**Selection by volume per atom from crystals that contain rubidium**

Which of 8 crystals that contain rubidium has a volume per atom of 32.0 Å³, within 1.0 Å³? Volume per atom is calculated for one candidate at a time with MACE-MPA-0 in MACE 0.3.16. Each candidate is listed with its known mean atomic mass.

<table>
<tr><th>candidate</th><th>structure</th><th>mean atomic mass (u)</th></tr>
<tr><td>Rb3KSn2I12</td><td>P1</td><td>114</td></tr>
<tr><td>Rb8SiGeO8</td><td>P1</td><td>51</td></tr>
<tr><td>RbScNb2O6</td><td>I-42m</td><td>41</td></tr>
<tr><td>CsRbAgAsCl6</td><td>F-43m</td><td>61</td></tr>
<tr><td>RbScTa2O6</td><td>I-42m</td><td>59</td></tr>
<tr><td>RbLaZr2O6</td><td>Amm2</td><td>50</td></tr>
<tr><td>RbScTi2O6</td><td>I-42m</td><td>32</td></tr>
<tr><td>Cs3Rb3Br2O2</td><td>Fmmm</td><td>85</td></tr>
</table>

Among crystals that contain rubidium, a higher mean atomic mass has mostly gone with a larger volume per atom in earlier results, and the search uses this.

1. Candidate 1: Rb8SiGeO8, result 21.5 Å³.
2. The result falls short of the target. The next choice, CsRbAgAsCl6, has a higher mean atomic mass of 61 u and gives 29.4 Å³.
3. Below target. A candidate with a higher mean atomic mass is taken: Cs3Rb3Br2O2, mean atomic mass = 85 u, giving 37.1 Å³.

The search ended without a match. Based on the results so far and the rule that guided the search, the wanted crystal should have a mean atomic mass between 61 u and 85 u. None of the untried candidates lies in that range. The closest result was that of CsRbAgAsCl6, at 29.4 Å³.